For Sc2PBr2Cl (Pmmm), runs with PBE in CP2K search for the biaxial strain in the (010) plane that brings the mean nearest-neighbour distance to 2.600 Å, within 0.005 Å. Runs are possible only at -2, -1, 0, +1 and +2 %.

With 0 % as the starting point, the value is 2.614 Å. It is known that stretching a crystal usually moves its atoms apart. With the current value too high, that points to -2 %, and the run there gives 2.563 Å. Drawing a straight line through the last two points puts the target near -0.5 %, so -1 % comes next and gives 2.589 Å. Between -1 % and 0 % lies the target, 2.600 Å, but neither of these neighbouring settings comes within the tolerance. -1 % gives the closest result, 2.589 Å. Interpolating linearly between the two results gives an estimate of about -0.6 %.